Nb2W2Mo (I4/mmm): which biaxial strain in the (001) plane gives a volume per atom of 17.80 Å³, to within 0.05 Å³? Calculations with PET-OMat-S in UPET 0.3.1 should answer this. We are restricted to 0, +1.5, +3 and +4.5 %. Any other setting cannot be run.

Starting at 0 % gives 16.85 Å³. The result is too low, and stretching a crystal usually gives it more volume. Moved to +3 % accordingly, which gives 17.46 Å³.

The last two runs, joined by a straight line, meet the target at roughly +4.7 %. Using +4.5 %, the nearest available, gives 17.79 Å³. This meets the target. Setting +4.5 %, result 17.79 Å³, after three runs.